The biaxial strain in the (0001) plane at which RbC8 (P6/mmm) attains a prescribed volume per atom

The question considered here is which biaxial strain in the (0001) plane brings the volume per atom of RbC8 (P6/mmm) to 13.967 Å³, to within 0.060 Å³. It is answered by calculations in UPET with PET-MAD-S 1.6. Runs were possible at -2, -1, 0, +1 and +2 % only, and the discussion below is confined to these settings.

The search begins at −2 %, where the result is 12.846 Å³. At −1 %, the calculation gives 13.084 Å³. This setting was selected because the preceding value was too low and because stretching a crystal usually gives it more volume. Drawing a straight line through the two most recent results, the target would be met at approximately +2.7 %. The calculation is therefore made at +2 %, the nearest available setting, and gives 13.965 Å³. The deviation from the target is within the tolerance. The search is accordingly complete after three runs.